Search for the biaxial strain in the (001) plane at which Ge4Se3S (Pm) reaches a set minimum direct gap

Aim: the biaxial strain in the (001) plane that brings the minimum direct gap of Ge4Se3S (Pm) to 1.40 eV, within 0.03 eV. Method: GLLB-SC in GPAW. I took the crystal structures from a previous relaxation with rev-vdW-DF2. My calculations are restricted to the settings -1, 0, +1 and +2 %, so I cannot evaluate any value in between.

The first run, at 0 %, gives 1.64 eV. The value is too high, but I do not yet know the direction. At -1 %, I obtain 1.40 eV. This is close enough to 1.40 eV, so no further run is needed.